We seek the biaxial strain in the (001) plane for which the strain normal to the plane of PbTe (rock salt) equals 0.144 % within 0.010 %. The calculations are done with PBEsol using Quantum ESPRESSO 7.5. Only the settings -2, -1, +1 and +2 % were available for the runs.

A first calculation at −1 % returns 0.072 %.

The value obtained so far is too low. Since a crystal that is stretched in a plane usually gets thinner across it, the search moves to −2 %. This run gives 0.140 %.

The tolerance is met, and the search stops after two runs.